The lattice parameter c of Si2GeO6 (C222) should come to 5.711 Å, within 0.004 Å. I searched for the pressure that does this, using rigid-ion Morse in LAMMPS 22 Jul 2025. We can only run it at 0, 3, 6 and 12 GPa.

At 0 GPa, the result was 5.744 Å.

So far the value is too high. Since pressure usually shortens the lattice parameters, the next setting should be 6 GPa. It gives 5.689 Å.

Drawing a straight line through the last two points gives about 3.6 GPa. The closest I could run was 3 GPa, which gave 5.713 Å.

This lies within the tolerance of the target. The search took three runs.